## Searching among crystals that contain gallium for a chosen band gap

Which of 10 crystals that contain gallium has a band gap of 0.81 eV, within 0.06 eV? We answer this by calculating candidates one by one with rSCAN in VASP.

We already know the mean atomic mass of every candidate, as the table below shows.

\begin{tabular}{lrr}
\hline
candidate & structure & mean atomic mass (u) \\
\hline
GaN & rock salt & 41.9 \\
Ga2TeS & P4/mmm & 74.8 \\
Mg2Sc2GaInC4 & I-42m & 37.1 \\
GaInS3 & R3c & 56.1 \\
Na2AlGaO4 & C2/m & 25.8 \\
VGaO4 & Cmmm & 30.8 \\
Nb3Ga & Pm-3n & 87.1 \\
Al3Ga2As3P2 & R3m & 50.7 \\
AlGaBiSb & Pmm2 & 106.9 \\
Li2GaAu & F-43m & 70.1 \\
\hline
\end{tabular}

For crystals that contain gallium, a higher mean atomic mass mostly goes with a smaller band gap, as earlier results show. We use this to choose among the candidates.

Starting with Li2GaAu, we obtain 0.00 eV.

Being below the target, this points to a lower mean atomic mass, so we try GaInS3 at 56.1 u. It yields 0.82 eV.

That settles the search: this crystal is the one that was looked for.